For Li5SbO5 (C2/m), the strain along [001] under uniaxial stress was sought at which the uniaxial stress equals 4.15 GPa to within 0.50 GPa, using UPET with PET-OMat-S. The runs are restricted to the settings -3, -1.5, +1.5 and +3 %.

An initial calculation at +1.5 % resulted in 2.65 GPa.

Because more stretching needs more tensile stress, a result that is too low indicates on which side the next setting lies. +3 % was therefore run, giving 5.06 GPa. Between +1.5 % and +3 %, two adjacent settings, the target of 4.15 GPa is crossed, but neither result is close enough to it. The nearest value is 5.06 GPa, for +3 %. By linear interpolation, the target would be reached at about +2.4 %.